The aim is the biaxial strain in the (0001) plane that brings the maximum atomic spin moment of Ti2TaCo8W (R3m) to 0.63 μB, within 0.02 μB. Calculations with PBE in GPAW answer this. Calculations are available only at -1, 0, +1 and +2 %.

At 0 %, the first run yields 0.48 μB. The result is below the target. To find the direction, a second run is made at +2 %, which gives 0.82 μB. A straight line through the last two runs reaches the target at about +0.9 %. The nearest available setting, +1 %, gives 0.64 μB. The result matches the target of 0.63 μB within tolerance, and no further runs are needed.

All runs described above are listed below in the order in which they were performed.

```
strain (%)	max. spin moment of an atom (μB)
0	0.48
2	0.82
1	0.64
```